Volume per atom of ZrO2 (I4_1/amd) as a function of strain along [001] under uniaxial stress

This section determines the strain along [001] under uniaxial stress at which ZrO2 (I4_1/amd) has a volume per atom of 14.144 Å³, within 0.006 Å³, using PBEsol in VASP 6.6.1. Calculations can only be run at -2.25, -1.5, -0.75 and 0 %.

At 0 %, the first run gives 14.221 Å³.

So far the value is too high. Since stretching a crystal usually gives it more volume, the next setting lies on the side that corrects this, and -1.5 % gives 14.144 Å³. Since the result falls within the tolerance of the target, the search ends.